This page records a search for the share of Si replaced by Ge at which the density of Si5SnN8 (Pm) comes to 5.4 g/cm³, with a tolerance of 0.1 g/cm³. All runs use PBEsol in the unnamed plane-wave code. Only the settings 0, 40, 60, 80 and 100 % are available for runs.

We start at 60 %, which gives 4.8 g/cm³.

Too low, then, and with one run there is no telling which direction helps. A run at 100 % follows and yields 5.4 g/cm³.

The result lies within the tolerance, which ends the search after two runs.